### Finding a target band gap among crystals of three elements

Among 14 crystals of three elements, we look for a band gap of 2.6 eV. A deviation of up to 0.2 eV is accepted. Candidates are calculated one by one with PBE0, using the unnamed code. We already have the mean atomic mass for all candidates. They are listed here.

| candidate | mean atomic mass (u) |
|---|---|
| TiSnO4 (I-4m2) | 38.4 |
| W2SO5 (P4mm) | 60.0 |
| HfTiO4 (I4_1md) | 48.4 |
| CdGeP2 (I-42d) | 61.7 |
| ZrNiGe (half-Heusler) | 74.2 |
| ZnGeSb2 (I-42d) | 95.4 |
| ZnGeP2 (I-42d) | 50.0 |
| CaGeO3 (R-3) | 32.1 |
| TiNiGe (half-Heusler) | 59.7 |
| InPF6 (R-3) | 32.5 |
| Ga2In5P7 (R3m) | 66.5 |
| CaSnO3 (R-3) | 41.4 |
| TaVO5 (P-1) | 44.6 |
| ZnGeAs2 (I-42d) | 72.0 |

In crystals of three elements, mean atomic mass and band gap mostly move in opposite directions: a higher mean atomic mass goes with a smaller band gap. Earlier results show this, and we use it here.

First candidate: W2SO5. Result: 2.3 eV. This is too low. So the next crystal should have a lower mean atomic mass. We take TiNiGe, with mean atomic mass 59.7 u. It gives 1.5 eV. TiNiGe breaks the rule of thumb. Its result moved away from the target. Clearly mean atomic mass is not the only factor. We go on. Since the result is too low, we choose a crystal with a lower mean atomic mass. This is ZnGeP2, at 50.0 u. Its result is 2.6 eV. This crystal meets the target of 2.6 eV. The search ends after three runs.